Using PBEsol as run in the unnamed code, calculations are performed for Ta (bcc) at several values of the biaxial strain in the (001) plane until its strain normal to the plane lies within 0.100 % of 1.010 %. The calculations are possible at the settings -1, -0.5, +0.5 and +1 % and at no others.

The first calculation, at -1 %, gives 1.252 %.

A crystal that is stretched in a plane usually gets thinner across it, as is known from physics. With the current value too high, this fixes the side on which the next setting lies, and -0.5 % was therefore run. Its result was 0.612 %. Since the target of 1.010 % falls between the results for -1 % and -0.5 %, and these are neighbouring settings, no setting in between is available to try. Neither result is within the tolerance, so the search stops here. The better of the two is -1 %, with 1.252 %, and interpolating linearly gives about -0.81 % as the point where the target would be met.